Finding a crystal with a given minimum direct gap among crystals that contain molybdenum

In this exercise, we search 12 crystals that contain molybdenum for one with a minimum direct gap of 2.180 eV, to within 0.030 eV. Each candidate is calculated separately with HSE06 in VASP 6.6.1. All calculations start from structures relaxed beforehand with r2SCAN+D3(BJ). Each candidate comes with a known mean atomic mass, shown in this table.

| candidate | structure | mean atomic mass (u) |
|---|---|---|
| MoS2 | P6_3/mmc | 53 |
| Mo2Se3S | Pmn2_1 | 77 |
| WMoTe2Se2 | P-6m2 | 115 |
| Mo2TeSeS2 | P3m1 | 77 |
| WMoSe3S | P2_1/m | 91 |
| W2Mo2Se3S5 | P3m1 | 80 |
| WMo3Se4S4 | R3m | 76 |
| VReMo2S8 | Imm2 | 57 |
| WMoSeS3 | P3m1 | 76 |
| MoSeS | R3m | 69 |
| MoSeS | Pm | 69 |
| W3MoS8 | Imm2 | 75 |

Earlier results for crystals that contain molybdenum show that those with a higher mean atomic mass mostly have a smaller minimum direct gap. We use this to guide the choice.

1. For VReMo2S8, our first candidate, the calculation gives 1.812 eV.
2. The value is too low, so we choose MoS2, which has a lower mean atomic mass of 53 u. The calculation gives 2.161 eV.

The result is within the tolerance, and this crystal is the one the search was after.